**Finding the share of N replaced by As that gives AlGa2N3 (Pm) the wanted lattice parameter a**

The aim here is to find the share of N replaced by As at which AlGa2N3 (Pm) has a lattice parameter a of 6.904 Å, within 0.070 Å. The calculations use PBEsol in the unnamed plane-wave code. Keep in mind that results exist only at 0, 66.7, 83.3 and 100 %.

The search begins at 83.3 %, with a result of 6.684 Å.

The target is higher than that, but one point isn't enough to know which way to go. A run at 0 % gives 5.457 Å.

A linear estimate from the last two runs points to about 98 %. We use 100 %, the closest setting available, and get 6.938 Å.

That is within the tolerance, so the search stops here.